## Searching crystals that contain aluminium for a target effective electron mass

The aim is to find, among 8 crystals that contain aluminium, one with an effective electron mass of 0.446 mₑ (tolerance 0.010 mₑ). Each candidate is calculated in turn with PBE+D3(BJ) in CP2K. Prior to these runs, each structure was relaxed with PBE.

From earlier calculations, the candidates have the following band gaps:

| candidate | band gap (eV) |
|---|---|
| Al3In2As3P2 (R3m) | 0.716 |
| Lu4AlGa3O12 (R3) | 3.033 |
| Li4AlGa2InO8 (C2) | 2.812 |
| Al2Ga6P7N (Pm) | 0.737 |
| AlCuS2 (I-42d) | 1.504 |
| Li2Al2SiGe3O12 (P1) | 3.556 |
| Zn2Al3InO8 (Cm) | 2.104 |
| GaAl3N4 (Pm) | 3.440 |

Among crystals that contain aluminium, a larger band gap has mostly gone with a larger effective electron mass in earlier results. The choice follows this.

1. For GaAl3N4, the first candidate, the result is 0.274 mₑ.
2. Since the value is too low, we pick Li2Al2SiGe3O12 with its larger band gap (3.556 eV) and obtain 0.442 mₑ.

That is within tolerance. This crystal is the one looked for, and the search ends.